Calculations with MS2 in GPAW are used to answer one question: at which strain along [001] under uniaxial stress does SiGe3 (P-4m2) reach a mean nearest-neighbour distance of 2.432 Å, within 0.001 Å? Not every setting can be computed. The runs are limited to 0, +1.5, +3 and +4.5 %.

We start at 0 %. The result is 2.420 Å. Here the result is too low. Since stretching a crystal usually moves its atoms apart, we can tell where to look rather than guess. The next run uses +1.5 %, and it yields 2.426 Å. Following the straight line through the last two runs leads to about +3.0 %. So the next run is at +3 %, which yields 2.432 Å. This is within the tolerance of the target, so the search ends after three runs.